# The electron affinity of films with (100) faces: a search for a target value

We have 14 films with (100) faces. We want one with an electron affinity of 4.5 eV, give or take 0.1 eV. Each candidate is calculated in turn, using PBE in GPAW. Keep in mind where the structures come from. They were relaxed earlier with PBEsol.

Earlier calculations give the band gap of each candidate. They are listed below.

\begin{tabular}{lrrr}
\hline
candidate & crystal structure & film & band gap (eV) \\
\hline
In2CuPS2(100) & I-4m2 & 8.0 Å & 0.329 \\
GaInP2(100) & Pmn2\_1 & 8.0 Å & 1.760 \\
Si2CN4(100) & Aea2 & 11.0 Å & 3.683 \\
Ga5As3P2(100) & Imm2 & 3.9 Å & 1.740 \\
ZnGeN2(100) & Pna2\_1 & 8.2 Å & 1.208 \\
GaAlP2(100) & Pmn2\_1 & 7.7 Å & 1.935 \\
HfTiO4(100) & I-4m2 & 3.9 Å & 3.751 \\
ZrTiO4(100) & I-4m2 & 9.7 Å & 2.308 \\
HfO2(100) & P4\_2/nmc & 3.6 Å & 3.906 \\
LiSnSb(100) & Cmc2\_1 & 6.4 Å & 0.309 \\
Zr4As4C(100) & I4/mmm & 9.3 Å & 0.234 \\
LiZnPS4(100) & I-4 & 5.7 Å & 2.739 \\
Si3GeC2(100) & Imm2 & 8.0 Å & 0.217 \\
CsScF4(100) & I-4m2 & 4.1 Å & 6.053 \\
\hline
\end{tabular}

We can use a trend seen in films with (100) faces. Those with a larger band gap mostly have a smaller electron affinity.

1. Candidate one is CsScF4(100), with a result of 1.7 eV.
2. To bring the value up, the next candidate has a smaller band gap: In2CuPS2(100) (0.329 eV). The result is 4.5 eV.

That is our crystal. In total we made two runs.